The question is which of these 12 crystals that contain cadmium has a band gap of 0.69 eV, within 0.08 eV. The band gap is calculated with LDA in SIESTA, one candidate at a time. Before these calculations, the structures had been relaxed with r2SCAN.

Here is the mean atomic mass for all candidates, which was known beforehand.

```
candidate           mean atomic mass (u)
Cd2SeS (Cm)                           84
Cd2Pb3Se5 (C2/m)                     124
CdCu2GeTe4 (I-4)                     103
CdGe2SnO7 (C2)                        44
CdAl2O4 (spinel)                      33
ZnCdGe2O6 (R3)                        42
ZnGa4CdO8 (F-43m)                     42
MgZn2Cd3O6 (P31m)                     49
Cd3Sb2 (Pn-3m)                       116
Mg2CdGeO4 (Cm)                        37
Al4CdAs4S (R3m)                       55
MgCdSi2As2P2 (P-4)                    51
```

For crystals that contain cadmium, earlier results link a higher mean atomic mass to a smaller band gap in most cases. This is used to pick the next candidate.

The search begins with CdAl2O4, which gives 2.77 eV.

That is too high, so the next pick has a higher mean atomic mass: CdCu2GeTe4, with 103 u. It gives 0.00 eV.

The straight line through the two most recent results crosses the target at a mean atomic mass of about 86 u. Cd2SeS, at 84 u, is the closest candidate left and gives 0.71 eV.

That matches the target within the tolerance, so the search stops with this crystal.